Which of these 10 films with (110) faces has an electron affinity of 4.09 eV, give or take 0.07 eV? We work through them one by one with LDA runs in GPAW. Each candidate's band gap is known from previous calculations and listed below.

```
candidate        crystal structure                   film  band gap (eV)
SiGe(110)              zinc blende        3.9 Å, H-capped            2.1
GaP(110)                         –  8 Å, P at the surface            1.1
GaCuSe2(110)                 I-42d                  7.8 Å            1.1
Zn2Ge2As3P(110)                  –  8 Å, P at the surface            0.4
ZnSnSb2(110)                 I-42d                  4.4 Å            0.4
SiO2(110)                 P4_12_12                 10.5 Å            2.7
ZnSe(110)              zinc blende                 11.8 Å            1.7
ZrSiO4(110)               I4_1/amd                  4.6 Å            4.0
SrF2(110)                 fluorite                  6.0 Å            5.5
BP(110)                          –  8 Å, P at the surface            0.4
```

Earlier work on films with (110) faces suggests a rule of thumb: where the band gap is larger, the electron affinity is mostly smaller. We follow it here. Starting with GaCuSe2(110): 4.23 eV. The last result is above the target, so the search moves to a larger band gap. SiGe(110), with 2.1 eV, gives 3.02 eV. Below target. Next is ZnSe(110), with a smaller band gap (1.7 eV). Result: 4.08 eV. This one fits 4.09 eV within the tolerance, so the search ends here after three runs.